At which pressure does the lattice parameter a of CuO (rock salt) reach 4.14 Å, within 0.01 Å? We answered this with calculations using PBE in VASP 6.6.1. Calculations are available only at 0, 4, 8, 12 and 16 GPa, so the answer is limited to these settings.

We started at 0 GPa, which gives 4.25 Å. So far the result is too high. Because pressure usually shortens the lattice parameters, the search continued with 8 GPa and obtained 4.19 Å. The last two runs, joined by a straight line, suggest roughly 14.7 GPa, and the nearest setting we could use, 16 GPa, yields 4.14 Å. This is within the tolerance, which ends the search after three runs.